The search concerned 14 crystals that contain nickel. A transverse speed of sound of 1.830 km/s, with a tolerance of 0.040 km/s, was to be found, and the candidates were calculated one at a time at the EAM level with LAMMPS. Known values of the mean atomic mass for the candidates are listed as follows.

```
candidate    structure  mean atomic mass (u)
NiCu2Pt             Cm                 95.22
CoNi3Ag4           R3m                 83.31
Ta8CoNi3          P422                140.22
Fe5CoNi4          C2/m                 57.29
FeCo4Ni4        I4/mmm                 58.48
Ni3Au             Imm2                 93.26
Fe2Ni2PdPt3       Cmmm                115.09
Fe5Co4Ni          R-3m                 57.36
Ni7Au            Fm-3m                 75.98
Fe6Co2NiPt3       Amm2                 91.41
Ni2AgAu           P2/m                105.56
Co2NiPd           Pmmm                 70.74
CoNi6Pt          Fm-3m                 75.77
Fe8Co4NiPd3       Pmm2                 66.28
```

Earlier results for crystals that contain nickel show that those with a higher mean atomic mass mostly have a lower transverse speed of sound. This is used to guide the choice of candidates.

For Fe5Co4Ni, calculated first, the result was 2.746 km/s.

The value exceeds the target. Accordingly, Fe2Ni2PdPt3, whose mean atomic mass is higher at 115.09 u, was calculated next and yielded 1.912 km/s.

A result above the target was obtained, so Ta8CoNi3 was selected, having a higher mean atomic mass of 140.22 u. The calculation gave 1.827 km/s.

This crystal meets the tolerance and is recorded as the result of the search, which required three runs.